Among 9 crystals that contain cadmium, we want one whose effective electron mass is 0.050 mₑ, within 0.008 mₑ. The effective electron mass is calculated for each candidate in turn, with LDA in SIESTA.

For each candidate, the minimum direct gap from earlier calculations is listed below.

```
candidate    structure  minimum direct gap (eV)
Zn2Cd4SeS5        P3m1                     0.76
ZnCd2HgS4           Pm                     0.86
Cd4Pb2SeS5        P3m1                     1.24
MgCd2Te3         I-4m2                     1.25
CdPbSe2             Cm                     1.09
CdSiAs2          I-42d                     0.69
Mg2CdHg2Se5      I-4m2                     0.50
ZnCdSiO4          Imma                     1.32
SrCdAsF         P4/nmm                     1.04
```

For crystals that contain cadmium, earlier results point to a trend: the minimum direct gap and the effective electron mass mostly rise together. So a larger minimum direct gap suggests a larger effective electron mass, and we pick accordingly. Starting with SrCdAsF, we get an effective electron mass of 0.169 mₑ. The result is above target, so a smaller minimum direct gap is called for. ZnCd2HgS4 has 0.86 eV and comes out at 0.091 mₑ. The straight line through the two most recent results hits the target at about 0.77 eV in minimum direct gap. Nearest remaining is Zn2Cd4SeS5, at 0.76 eV, giving 0.114 mₑ. Against the rule of thumb, Zn2Cd4SeS5 ends up further from the target. Minimum direct gap is only part of the picture, so the search goes on. Since the value is too high, we try CdSiAs2, which has a smaller minimum direct gap of 0.69 eV. Result: 0.054 mₑ. So this is the one, and the search ends here.